Using r2SCAN in the unnamed plane-wave code, we calculate the transverse speed of sound of 13 crystals of space group I4/m one by one until one reaches 2.92 km/s within 0.04 km/s.

The table lists the mean nearest-neighbour distance of each candidate as obtained in earlier calculations.

| candidate | mean nearest-neighbour distance (Å) |
|---|---|
| YSc4N5 | 2.22 |
| CrPd4 | 2.74 |
| Co4W | 2.44 |
| Ba2AgSbO6 | 2.16 |
| Au4W | 2.83 |
| ThIn4C4 | 2.28 |
| Ti5Se4 | 2.60 |
| Sn4S5 | 2.69 |
| Sr2LiRuO6 | 2.04 |
| Zr5Se4 | 2.77 |
| CrPt4 | 2.76 |
| TaPt4 | 2.77 |
| Ni4W | 2.51 |

Earlier results for crystals of space group I4/m show that those with a larger mean nearest-neighbour distance mostly have a lower transverse speed of sound. This guides the choice. The first calculation, for Zr5Se4, gives 2.32 km/s. Below target. The next candidate, Ti5Se4, has a smaller mean nearest-neighbour distance of 2.60 Å and gives 2.82 km/s. Linear estimate from the last two results: mean nearest-neighbour distance about 2.57 Å. Nearest remaining: Ni4W, with 2.51 Å, giving 2.94 km/s. With the target, 2.92 km/s, met, this is the crystal sought. The search ends after three runs.